Target: a minimum optical phonon frequency of 31.07 cm⁻¹ for Ga3InSe3S (P3m1), tolerance 0.70 cm⁻¹. Variable: pressure. Calculations: PBE+D3(BJ) in VASP 6.6.1. Only the settings 0, 1, 2, 3 and 4 GPa can be run.

The first run, at 0 GPa, gives 21.89 cm⁻¹. First run at an extreme setting: value too low. Remaining settings are all on one side. Next run: 1 GPa, result 27.78 cm⁻¹. A straight line through the last two runs reaches the target at about 1.6 GPa. The nearest available setting is 2 GPa, which gives 30.88 cm⁻¹. This is within tolerance of the target, and the search ends.